Among 9 films that contain aluminium, the aim is to find a crystal with an ionisation energy of 5.01 eV, within 0.03 eV. The calculations use PBEsol in GPAW 26.7.0 and treat one candidate at a time.

Values of the band gap for all candidates come from earlier calculations and are shown here.

```
candidate          crystal structure    film  band gap (eV)
GaAlSb2(11-20)                   R3m   8.7 Å          0.609
Al2GaP3(010)                    Imm2   5.8 Å          0.485
AlIn2SbAs2(11-20)               P3m1   8.6 Å          0.875
Al2GaInSb4(010)                   Cm   8.8 Å          0.666
Al4Sb3As(010)                     Cm   8.6 Å          0.737
AlCdAsSe(11-20)                  R3m   6.2 Å          1.088
InAlN2(11-20)                   P3m1   9.9 Å          1.032
AlP(10-10)                  wurtzite  10.0 Å          1.741
Al2BAsP2(100)                  I-4m2   3.6 Å          1.433
```

The search is guided by earlier results for films that contain aluminium, in which those with a larger band gap mostly also have a higher ionisation energy.

Starting with InAlN2(11-20), the calculation gives 5.36 eV.

The result is too high. Turning to a smaller band gap, the next candidate is GaAlSb2(11-20) (0.609 eV), which gives 4.74 eV.

According to a straight line through the last two results, a band gap of about 0.793 eV should meet the target. The closest of the remaining crystals is Al4Sb3As(010), with 0.737 eV, which gives 5.01 eV.

The search ends here, as this crystal is the one that was looked for.